A target density of 4.72 g/cm³ for Y (hcp), within 0.03 g/cm³, is approached by varying the pressure, with each run computed using PBEsol in GPAW. Runs could be performed at 0, 1.5, 3, 4.5 and 6 GPa only.

At 4.5 GPa, a value of 5.19 g/cm³ is obtained.

Because pressure raises the density and the current value was too high, 1.5 GPa was chosen for the next run, giving 4.89 g/cm³.

A linear estimate from the last two runs places the target near −0.2 GPa, so the closest available setting, 0 GPa, is used next and yields 4.72 g/cm³.

The result falls within the tolerance, and the search was terminated at this point.

All runs described above are listed in the table below in the order in which they were performed.

| pressure (GPa) | density (g/cm³) |
|---|---|
| 4.5 | 5.19 |
| 1.5 | 4.89 |
| 0 | 4.72 |